This search goes through 10 crystals of space group R32, calculating the band gap of each in turn with LDA in SIESTA 5.4.2, until one reaches 4.529 eV within 0.200 eV. Known values of the mean nearest-neighbour distance, from earlier calculations, for each candidate:

| candidate | mean nearest-neighbour distance (Å) |
|---|---|
| In5Sn | 3.266 |
| Al5BN6 | 1.725 |
| ScAlO3 | 1.939 |
| VMo2N3 | 2.106 |
| YAlO3 | 1.992 |
| YTlO3 | 2.210 |
| Ta2VN3 | 2.141 |
| SrSc2B2O7 | 1.591 |
| AlInO3 | 1.959 |
| BaSc2B2O7 | 1.607 |

Among crystals of space group R32, earlier results show that a larger mean nearest-neighbour distance mostly goes with a smaller band gap, and the choice follows this. Starting with YTlO3 gives 1.095 eV. With the value too low, SrSc2B2O7 is tried next for its smaller mean nearest-neighbour distance of 1.591 Å. Result: 4.500 eV. This crystal is the one sought, matching 4.529 eV. The search ends after two runs.